The biaxial strain in its plane is sought at which the film height of MgSnSeS (single layer) comes to 4.661 Å, to within 0.006 Å. Runs use PBEsol with GPAW. The answer is limited to the computed settings, which are 0, +0.75, +1.5 and +2.25 %.

First run: +0.75 %, giving 4.699 Å. This is too high, and one run does not show which way to go, so a second run is made at +2.25 %. It gives 4.626 Å. By linear estimate from the last two runs, the target lies near +1.53 %. The run at +1.5 %, the closest setting available, gives 4.661 Å. This satisfies the tolerance. No more settings are tried.